### Finding the biaxial strain in the (001) plane that gives Mg6Te5Se (Cmmm) a target minimum direct gap

Goal of this workflow: a minimum direct gap of 1.12 eV (within 0.01 eV) for Mg6Te5Se (Cmmm), reached by adjusting the biaxial strain in the (001) plane. Each run is an HSE06@PBE calculation in GPAW. The geometries going into these calculations come from a prior relaxation with r2SCAN. Only the following settings are available for runs: 0, +0.8, +1.6 and +2.4 %.

Running at 0 % first, we obtain 1.26 eV. With the first run at the end of the range already too high, every remaining candidate lies on one side. The workflow picks +0.8 % and obtains 1.18 eV. A straight line through the last two runs reaches the target at about +1.40 %. The nearest available setting is +1.6 %, which gives 1.12 eV. This meets the target within the tolerance. The search took three runs in total.